Goal: among 9 crystals of two elements, one with a density of 6.36 g/cm³, within 0.30 g/cm³. I run PBEsol+D3(BJ) in GPAW on the candidates one after the other. For each candidate I already have the mean atomic mass:

| candidate | structure | mean atomic mass (u) |
|---|---|---|
| Cu3Ge | P-6m2 | 65.82 |
| HgTe | Cmcm | 164.09 |
| BaAl4 | I4/mmm | 49.05 |
| Ti2Co | cubic Laves | 51.56 |
| PdTe | NiAs type | 117.01 |
| Ta3Ru | Fm-3m | 160.98 |
| Al2Cu | P4/mmm | 39.17 |
| TiAl | WC type | 37.42 |
| CuO | Cccm | 39.77 |

Previous results for crystals of two elements link a higher mean atomic mass with a higher density in most cases, and I choose the next candidate with that in mind.

The first candidate is Cu3Ge, and its density comes out as 8.86 g/cm³.

That is too high, so next is a crystal with a lower mean atomic mass: TiAl, at 37.42 u. It gives 4.00 g/cm³.

The linear estimate from the last two results is a mean atomic mass of about 51.21 u. The closest remaining candidate is Ti2Co, at 51.56 u, which gives 6.38 g/cm³.

That matches 6.36 g/cm³ within tolerance, so I have my crystal.